Our aim was to locate the biaxial strain in the (0001) plane at which FePdSi4 (R-3m) has a density of 5.366 g/cm³, allowing a deviation of 0.008 g/cm³, and we did this through a series of r2SCAN calculations in VASP 6.6.1. The calculations could only be carried out at -2.25, -1.5, -0.75 and 0 %, so the answer has to be read from these settings.

At −1.5 %, the first calculation returned 5.470 g/cm³. Since stretching a crystal usually lowers its density, and the value found so far was too high, the search shifted to 0 %, where the result was 5.367 g/cm³. That is close enough to the target of 5.366 g/cm³, and no further runs were needed.